Goal: find which of 10 crystals of space group P6_222 has a maximum atomic spin moment of 2.89 μB, within 0.10 μB. We calculate the maximum atomic spin moment one candidate at a time with PBE+U in VASP.

Below is the volume per atom per candidate, as found in earlier calculations.

\begin{tabular}{lr}
\hline
candidate & volume per atom (Å³) \\
\hline
GdPt2C & 16.70 \\
LiFeGeO4 & 15.79 \\
CrCuGeO4 & 16.86 \\
NaMnAlO4 & 15.59 \\
FeAgGeO4 & 16.94 \\
EuPt2C & 17.14 \\
EuPt2B & 17.46 \\
CrAgGeO4 & 15.15 \\
NaCoGeO4 & 15.50 \\
MnAgGeO4 & 13.43 \\
\hline
\end{tabular}

Among crystals of space group P6_222, a larger volume per atom mostly goes with a larger maximum atomic spin moment in earlier results. We use that to guide the choice.

Run 1 is EuPt2B, and the maximum atomic spin moment comes out as 6.68 μB. Since the value exceeds the target, the next candidate is CrAgGeO4, whose volume per atom is smaller at 15.15 Å³. Its result is 2.93 μB. So this crystal is the one the search was after. Done after two runs.